Which of 9 crystals of space group P-6m2 that contain oxygen has a maximum atomic spin moment of 3.17 μB, within 0.10 μB? The maximum atomic spin moment is calculated with PBEsol in the unnamed code, one candidate at a time. The following values of volume per atom come from earlier calculations on the candidates.

```json
[
  {"candidate": "Y2MnFeO6", "volume per atom (Å³)": 12.2},
  {"candidate": "MgCuO2", "volume per atom (Å³)": 10.8},
  {"candidate": "Y2MnNiO6", "volume per atom (Å³)": 12.0},
  {"candidate": "Y2MnCrO6", "volume per atom (Å³)": 12.2},
  {"candidate": "Y2MnCoO6", "volume per atom (Å³)": 12.0},
  {"candidate": "In2CuSnO6", "volume per atom (Å³)": 12.5},
  {"candidate": "Y2CoNiO6", "volume per atom (Å³)": 11.8},
  {"candidate": "Y2CrCoO6", "volume per atom (Å³)": 12.0},
  {"candidate": "Y2AlCoO6", "volume per atom (Å³)": 11.7}
]
```

The candidates are crystals of space group P-6m2 that contain oxygen. Earlier results for crystals of space group P-6m2 that contain oxygen indicate that a larger volume per atom mostly comes with a larger maximum atomic spin moment, and this guides which candidate is tried. A first calculation for Y2MnNiO6 yields 2.94 μB. Too low: the search moves to a larger volume per atom, choosing Y2MnFeO6 (12.2 Å³). The result is 3.17 μB. The value lies within the tolerance, so this crystal is the answer to the search.